Target maximum zone-centre phonon frequency without LO shift among crystals that contain scandium

Among 15 crystals that contain scandium, the workflow seeks one with a maximum zone-centre phonon frequency without LO shift within 20.0 cm⁻¹ of 829.0 cm⁻¹, calculating the maximum zone-centre phonon frequency without LO shift with SevenNet-l3i5 in SevenNet 0.13.0 for one candidate at a time. The mean nearest-neighbour distance of every candidate is known from earlier calculations and is listed below.

```
candidate,structure,mean nearest-neighbour distance (Å)
Sc2BN3,P-3m1,2.07
Sc2CoRuO6,C2/m,2.00
Sc2ZrAs2S2,Pmmm,2.64
Sc2GaInSe6,P-3m1,2.68
Sc2CO,R3m,2.09
ScRh3C,Pm-3m,2.22
Mg4ScNbO8,I-4,1.92
ScAlO3,R-3,1.94
YSc3AlInP6,Pmm2,2.64
Ho3ScN4,Pm-3m,2.40
LiScF4,R-3m,2.12
ScZrTaO6,P4_2nm,2.03
LaScAlBiO6,R3,2.07
ScTaSn2O6,Fm-3m,2.18
Y2Sc3N5,R-3m,2.32
```

Earlier results for crystals that contain scandium indicate that those with a larger mean nearest-neighbour distance mostly have a lower maximum zone-centre phonon frequency without LO shift, and the search uses this.

Starting with Sc2CO, the result is 689.8 cm⁻¹. Since the value is too low, the next candidate is Mg4ScNbO8, whose mean nearest-neighbour distance is smaller (1.92 Å). Result: 813.8 cm⁻¹. This crystal is the match, found after two runs.